The aim is to find which of 9 crystals of space group P3m1 that contain carbon has a density of 3.522 g/cm³, to within 0.100 g/cm³. The density is calculated for one candidate at a time with rev-vdW-DF2 in VASP.

The table below gives the known mean atomic mass of every candidate.

```
candidate	mean atomic mass (u)
Zr2Ge2SnC	76.40
SnPbCS	92.50
SiAs2Se5C	64.98
Ta2Si3GeC4	56.68
SnAs2Se5C	75.05
GeAs2Se5C	69.93
B2CS	16.42
Zr2Si3Sn2C3	54.02
VSi3C4	22.91
```

In earlier results for crystals of space group P3m1 that contain carbon, those with a higher mean atomic mass have mostly had a higher density. This trend, which holds for crystals of space group P3m1 that contain carbon, is used to guide the choice. First, Zr2Si3Sn2C3 is calculated: 5.434 g/cm³. Since this lies above the target, the next candidate is B2CS, with a lower mean atomic mass of 16.42 u. It gives 2.789 g/cm³. On a linear estimate, the target corresponds to a mean atomic mass near 26.84 u. Among the remaining crystals VSi3C4 is closest, at 22.91 u, and its result is 3.547 g/cm³. With this result the crystal sought has been found, and the search ends.